You vary the biaxial strain in the (0001) plane for TiSiC2 (P3m1) until its density comes to 3.698 g/cm³ within 0.005 g/cm³. The calculations run in CP2K with LDA. Only the settings -2.4, -1.2, 0 and +1.2 % are available for runs.

A first calculation at 0 % gives 3.708 g/cm³.

So far the result is too high. We know that stretching a crystal usually lowers its density. This tells us which side to search, and the next run uses +1.2 %, which gives 3.685 g/cm³. The target of 3.698 g/cm³ lies between the results for 0 % and +1.2 %, which are neighbours among the available settings. Neither result falls within the tolerance, so the search ends without a match. The closest is 0 % with 3.708 g/cm³, and linear interpolation puts the target at about +0.5 %.